**Locating the biaxial strain in the (0001) plane at which SiGe3Sn2 (P3m1) attains a required volume per atom**

To identify the biaxial strain in the (0001) plane giving a volume per atom of 26.7 Å³ (tolerance 0.1 Å³) for SiGe3Sn2 (P3m1), we performed PBEsol calculations in GPAW at several settings. Runs are available at -1, 0, +1 and +2 % and at no other settings.

Starting at 0 %, we obtain 26.0 Å³. Because stretching a crystal usually gives it more volume, a result that is too low points towards +1 %. The calculation at that setting gives 26.4 Å³. The last two values, joined by a straight line, point to about +1.8 %. Since +2 % is the closest available setting, it was used next and gives 26.9 Å³. No available setting meets the tolerance. The target, 26.7 Å³, lies between the results for the neighbouring settings +1 % and +2 %, of which +2 % comes closer, at 26.9 Å³. Interpolating linearly between them places the target at approximately +1.6 %.